We search 12 crystals of space group Pmmm that contain silicon for a lattice parameter a of 3.649 Å. The tolerance is 0.040 Å. Candidates are calculated one at a time with LDA in SIESTA. Each candidate's mean atomic mass is known in advance, as follows:

```
candidate	mean atomic mass (u)
Co3NiSi8	38.3
HfSiGe2O8	40.0
Ti3MoSi4	44.0
Zr2SiGe	70.8
Zn3Pt3Si2	104.7
Ti2SiGe	49.1
Co3PdSi8	42.3
Ti3VSi4	38.4
Co3PtSi8	49.7
Si3GeO8	23.7
HfTi3Si4	54.3
ZrSiGe2O8	32.7
```

We know something from earlier results. In crystals of space group Pmmm that contain silicon, the lattice parameter a is mostly larger when the mean atomic mass is higher. The search uses this.

The first candidate is Ti3VSi4. Its lattice parameter a comes out as 3.473 Å. Below the target, so we move to a higher mean atomic mass. Ti2SiGe (49.1 u) yields 3.605 Å. Linear estimate from the last two results: mean atomic mass about 52.7 u. Closest remaining candidate HfTi3Si4 (54.3 u) gives 3.649 Å. This is the crystal we wanted. No further candidates are needed.